The task is to identify, from 9 crystals of space group P2/c, a crystal whose density equals 3.1 g/cm³ within 0.1 g/cm³. I proceed candidate by candidate, calculating the density with PET-OMAD-S in UPET 0.3.1. For each candidate the mean atomic mass is already known. It is listed in the following table.

```
candidate  mean atomic mass (u)
YTaS4                     66.35
YScAlN3                   33.81
TaInO4                    59.96
TiTaV2C4                  47.34
Al3Ag                     47.20
TaNbSb4                  126.82
Mg2ZnSi2                  34.03
ScTaO4                    48.32
YTaO4                     55.64
```

To choose among the candidates, I rely on a trend seen in earlier results for crystals of space group P2/c: where the mean atomic mass is higher, the density is mostly higher as well.

The first candidate is YTaO4, with a density of 7.6 g/cm³.

Since the value exceeds the target, the next candidate should have a lower mean atomic mass. I chose Mg2ZnSi2 (34.03 u) and obtained 3.1 g/cm³.

I stop here, since this crystal meets the target of 3.1 g/cm³.